The aim is to identify, among 13 crystals of space group Fd-3m, a crystal whose band gap is 2.8 eV within 0.1 eV. Calculations with PBE in CP2K are performed on one candidate at a time.

Earlier calculations provide the mean nearest-neighbour distance of each candidate, as listed in the following table.

| candidate | mean nearest-neighbour distance (Å) |
|---|---|
| Lu2Pb2O7 | 2.21 |
| Lu2Hf2O7 | 2.11 |
| RuW | 2.77 |
| Ga3Te4 | 2.77 |
| Ta2Cd2O7 | 2.05 |
| Lu2Zr2O7 | 2.14 |
| La2Ti2O7 | 2.08 |
| Al3Te4 | 2.74 |
| Ir | 2.69 |
| Nb2Cd2O7 | 2.07 |
| La2Si2O7 | 1.98 |
| CsW2Se6 | 2.69 |
| LiAl | 2.76 |

The choice of candidates rests on earlier findings for crystals of space group Fd-3m, according to which their mean nearest-neighbour distances and band gaps mostly vary in opposite directions. The first calculation concerns La2Si2O7 and yields a band gap of 3.5 eV. This result is too high, so a crystal with a larger mean nearest-neighbour distance is taken next: Lu2Zr2O7, whose mean nearest-neighbour distance is 2.14 Å. It gives 2.4 eV. A linear estimate from the last two results puts the target near a mean nearest-neighbour distance of 2.08 Å. Of the candidates still available, La2Ti2O7, at 2.08 Å, is closest, and its calculation yields 2.8 eV. Accordingly, this is the crystal sought, and no further candidates need to be examined.